### Tuning the volume per atom of Zr3N2 (R-3c) by biaxial strain in the (10-10) plane

Which biaxial strain in the (10-10) plane gives Zr3N2 (R-3c) a volume per atom of 14.693 Å³ within 0.010 Å³? Calculations with SevenNet-l3i5 in SevenNet answer this. No settings other than -1.5, -1, -0.5 and 0 % can be run.

A first calculation at -0.5 % returns 14.629 Å³. The search moves to 0 %, because the value is too low and stretching a crystal usually gives it more volume. The result there is 14.700 Å³. With the result this close to 14.693 Å³, within the tolerance, no further runs are needed. The search took two runs.